For ZrHfSi2 (P2_1/c), runs with PET-MAD-S 1.6 in UPET search for the strain along [001] under uniaxial stress that brings the uniaxial stress to -3.2 GPa, within 0.6 GPa. Sampling is restricted to -3, -1.5, +1.5 and +3 %, with nothing in between.

A first calculation at +3 % returns 5.9 GPa.

The value so far is too high. Since more stretching needs more tensile stress, the next run moves to -1.5 %, which gives -3.2 GPa.

The target of -3.2 GPa is met within the tolerance, and the search is complete after two runs.